## The density of states near the Fermi level of crystals of space group R3m and the search for a target value

For a set of 10 crystals of space group R3m, the task is to find one with a density of states near the Fermi level of 0.117 states/eV per atom, within 0.020 states/eV per atom. Candidates are calculated one by one with PW91 in VASP. All structures used here had first been relaxed with PBE.

The mean atomic mass is already known for each candidate and is listed in the table below.

| candidate | mean atomic mass (u) |
|---|---|
| Hg2PBr | 128.0 |
| ZrNbSiB | 55.8 |
| Hg2PCl | 116.9 |
| TiNbCN | 41.7 |
| TiWCN | 64.4 |
| BaHfGeCl | 106.0 |
| Hg2BiCl | 161.4 |
| BaHfCCl | 90.8 |
| Hg2AsCl | 127.9 |
| BaHfSiCl | 94.8 |

The choice was guided by earlier results for crystals of space group R3m, among which those with a higher mean atomic mass mostly have a lower density of states near the Fermi level. Starting with TiWCN, the calculated density of states near the Fermi level is 0.343 states/eV per atom. Since the value is too high, the next candidate is Hg2PCl, with a higher mean atomic mass of 116.9 u. Its result is 0.152 states/eV per atom. A linear estimate from the last two results points to a mean atomic mass of about 126.5 u. The closest remaining candidate is Hg2AsCl, with 127.9 u, which gives 0.165 states/eV per atom. Against the rule of thumb, Hg2AsCl gives a result further from the target. The mean atomic mass alone therefore does not decide the outcome, and the search goes on. Since the value is too high, the next candidate is Hg2PBr, with a higher mean atomic mass of 128.0 u. Its result is 0.124 states/eV per atom. This is within the tolerance, and the search ended after four runs with this crystal.